### Finding a target substitution energy among point defects in crystals that contain platinum

We now ask which of 10 point defects in crystals that contain platinum has a substitution energy of 0.72 eV, within 0.05 eV. The substitution energy is calculated with PBE in the unnamed plane-wave code, one candidate at a time.

From earlier calculations, the change in volume per atom of each candidate is already known. The values are listed below.

| candidate | crystal structure | defect | change in volume (%) |
|---|---|---|---|
| HfPtSi | Pnma | Ti-doped, cell of 24 atoms | -0.9 |
| AlPt | P2_13 | Ga-doped, cell of 32 atoms | 0.2 |
| CoPtSi2 | Pmc2_1 | Mn-doped, cell of 32 atoms | 0.3 |
| TiAl6Pt2 | I4/mmm | Zn-doped, cell of 36 atoms | 0.0 |
| PdPt5Si3 | C2 | Au-doped, cell of 36 atoms | 0.7 |
| Pd2Pt | P-3m1 | Ni-doped, cell of 24 atoms | -0.9 |
| NiPdPt2Si4 | Pm | Cu-doped, cell of 32 atoms | 0.7 |
| Ba4Ti2PtO10 | Cmce | Nb-doped, cell of 34 atoms | 2.0 |
| Y2ZnPt | P4/mmm | Al-doped, cell of 32 atoms | 0.2 |
| Pt | fcc | Cu-doped, cell of 27 atoms | -0.8 |

Earlier results for point defects in crystals that contain platinum show that those with a larger change in volume per atom mostly have a higher substitution energy. We use this to guide the choice of candidates.

1. For Nb-doped Ba4Ti2PtO10, the first crystal we calculate, the substitution energy is 1.54 eV.
2. The result is above the target. We therefore choose a candidate with a smaller change in volume per atom, namely Au-doped PdPt5Si3 at 0.7 %, and obtain 1.25 eV.
3. This is too high, so we turn to a crystal with a smaller change in volume per atom: Zn-doped TiAl6Pt2, whose change in volume per atom is 0.0 %. It gives 0.75 eV.

Since this falls within the tolerance, this crystal is the answer, found after three runs.